We want the minimum direct gap of KNbO3 (cubic perovskite) at 3.97 eV, within 0.01 eV. Calculations with HSE06@PBE in GPAW tell us which biaxial strain in the (110) plane achieves this. All structures here are relaxed beforehand with PBE. Here the calculation accepts only a few settings, namely -2.25, -1.5, -0.75 and 0 %.

We start with -2.25 % and obtain 3.90 eV.
Our first choice is the setting at one end of the range, and the result is too low. Only one side is left to search. We continue with -1.5 %, which gives 3.95 eV.
The value approaches the target but does not reach it. At -0.75 %, further along, we get 3.98 eV.
We are now within the tolerance, so no further run is needed. The search takes three runs in total.
An interpolation gives about -1.000 % as the setting for exactly 3.97 eV.